The task is to find, among 9 crystals that contain selenium, a crystal whose longitudinal speed of sound is 3.1 km/s to within 0.1 km/s. Each candidate is calculated in turn with MACE-MPA-0+D3(BJ), using MACE. Earlier calculations already give the volume per atom for each candidate, as listed in the following table.

```
candidate           volume per atom (Å³)
Y2Cu2SeSO2 (Imma)                   15.4
Cu2HgSiSe4 (I-4)                    22.5
Mg3Cd3Se5S (P3m1)                   26.9
Mg2Cd6TeSe4S3 (Cm)                  27.5
CdSe (zinc blende)                  28.9
Zn3Hg3Te5Se (P3m1)                  30.9
AlGaSe3 (R32)                       20.7
TiPtSe2S2 (P2/m)                    19.5
HgCdSe2 (Cm)                        29.3
```

For crystals that contain selenium, earlier results suggest that a larger volume per atom mostly goes with a lower longitudinal speed of sound. This trend helps us decide which candidate to try next.

We begin the search with Y2Cu2SeSO2, obtaining a longitudinal speed of sound of 4.5 km/s. Because the value is above the target, we look for a larger volume per atom and take Mg2Cd6TeSe4S3 (27.5 Å³). Its result is 3.7 km/s. The result lies above the target. Following the rule of thumb, we pick a crystal whose volume per atom is larger, namely Zn3Hg3Te5Se (30.9 Å³), and obtain 3.1 km/s. This is the crystal we wanted, found after three runs.